Which of 14 crystals of space group Imma has a Young's modulus of 60.75 GPa, within 7.00 GPa? The Young's modulus was calculated with SevenNet-0 in SevenNet 0.13.0, one candidate at a time. The table lists the formation energy of the candidates, as obtained in earlier calculations.

| candidate | formation energy (eV/atom) |
|---|---|
| YMgIr | -0.532 |
| AlInO3 | -2.223 |
| ScAlO3 | -3.234 |
| CoCu2S4 | -0.211 |
| AlGaO3 | -2.348 |
| BaZrTi2O7 | -3.034 |
| YAlO3 | -3.324 |
| HfNiMo | -0.335 |
| TiTaAl4 | -0.409 |
| MnCoNiPt | -0.136 |
| Zr2CO | -1.714 |
| ZrHfMn | 0.026 |
| ZnCdGeO4 | -1.369 |
| LaAlO3 | -3.344 |

Earlier data on crystals of space group Imma point the way here. Those with a higher formation energy mostly show a lower Young's modulus. The first candidate is ScAlO3, whose Young's modulus comes out at 229.05 GPa. Too high, so we looked for a higher formation energy. The choice is CoCu2S4, whose formation energy is -0.211 eV/atom, and the result is 68.17 GPa. A straight-line estimate through the last two results lands at a formation energy of about -0.072 eV/atom. Since MnCoNiPt, at -0.136 eV/atom, is closest among the rest, it was run next and gave 178.80 GPa. Here MnCoNiPt moved the result away from the target, against expectation from the rule of thumb. The formation energy alone does not settle it, and we go on. Since the value is too high, the next candidate should have a higher formation energy. That is ZrHfMn, at 0.026 eV/atom, and it yields 65.45 GPa. This crystal is the one we were looking for, so the search stops here.